## Fe3C (Pnma): the biaxial strain in the (001) plane that gives the wanted density

The biaxial strain in the (001) plane at which the density of Fe3C (Pnma) reaches 8.313 g/cm³, within 0.009 g/cm³, is sought by calculations with PBEsol in VASP. No settings other than -2.4, -1.6, -0.8 and 0 % were considered in the runs.

A first run at −2.4 % gives 8.436 g/cm³. It is known that stretching a crystal usually lowers its density. As the current value is too high, −0.8 % is run next and gives 8.310 g/cm³. The target of 8.313 g/cm³ is met within the tolerance, and the search is stopped. An interpolation between the runs gives about −0.838 % as the setting for exactly 8.313 g/cm³.